The strain along [001] under uniaxial stress at which Sn2SeS (Pmm2) attains a uniaxial stress of 0.3 GPa, within 0.1 GPa, is sought through calculations with PBE in VASP 6.6.1. The computed data cover only the settings -1.5, -0.75, +0.75 and +1.5 %.

Run one, at +1.5 %, gives 0.5 GPa. The value so far is too high. Since more stretching needs more tensile stress, the next run uses +0.75 %, which gives 0.2 GPa. The target of 0.3 GPa is thus met within the tolerance.